To locate the pressure at which Sr6TeCN2 (P4/mmm) attains a lattice parameter c of 9.941 Å within 0.020 Å, we performed MACE-MPA-0 calculations in MACE at several settings. Within the present set of calculations, the setting can take only the values 0, 2, 4 and 6 GPa, and values in between are not accessible.

At 0 GPa, the starting point of the search, the result is 10.294 Å. As the current result is too high and pressure usually shortens the lattice parameters, the search continues on the side this indicates, with 2 GPa. That run gives 10.168 Å. A straight line through the last two runs reaches the target at about 5.6 GPa. The nearest available setting is 6 GPa, and there the calculation gives 9.949 Å. The target of 9.941 Å is thus met within the tolerance, which concludes the search.